Finding the pressure that gives GeO2 (rutile) a target lattice parameter a

Here we search for the pressure that brings the lattice parameter a of GeO2 (rutile) to 4.3754 Å within 0.0040 Å, using PBEsol+D3(BJ) in GPAW. Only 0, 3, 6, 9 and 12 GPa can be chosen as settings for a run.

The first run, at 0 GPa, gives 4.4138 Å. So far the result is too high. We know that pressure usually shortens the lattice parameters, and this tells us which side to move to. The next setting is 3 GPa, and it gives 4.3924 Å. Fitting a straight line through the last two results gives about 5.4 GPa. The next run is at 6 GPa, as close as we can get, and it gives 4.3727 Å. Since this lies within the tolerance, we stop here.